Which strain along [1-100] under uniaxial stress yields a uniaxial stress of 0.950 GPa (within 0.090 GPa) for Cd6Te4SeS (P3)? We answer with PET-OMAD-S calculations in UPET. The set of possible settings consists of -2.4, -1.2, +1.2 and +2.4 % and nothing in between.

At -2.4 %, the first calculation yields -0.948 GPa. We know that more stretching needs more tensile stress. With the current value too low, this points to -1.2 %, which yields -0.461 GPa. Through the last two results, a straight line hits the target near +2.3 %. At +2.4 %, the nearest setting we can use, we get 0.895 GPa. We accept this result, since it falls within the tolerance around the target 0.950 GPa. The search ends after three runs.